**Setting shear strain between [010] and [001] to reach a given mean nearest-neighbour distance in Ga2Fe3Ag3 (Pmmm)**

Target: mean nearest-neighbour distance of Ga2Fe3Ag3 (Pmmm) at 2.6467 Å ± 0.0007 Å. Variable: shear strain between [010] and [001]. Method PBE, program VASP. Runs are available only at 0, +1.12, +2.25 and +3.38 %.

Initial setting +1.12 %, result 2.6576 Å. Above target, direction unknown from one point. Second run at 0 % gives 2.6610 Å.

Wrong way. Try +2.25 %: 2.6541 Å. Continue further, to +3.38 %: 2.6469 Å. The result is close enough to 2.6467 Å. Search ends.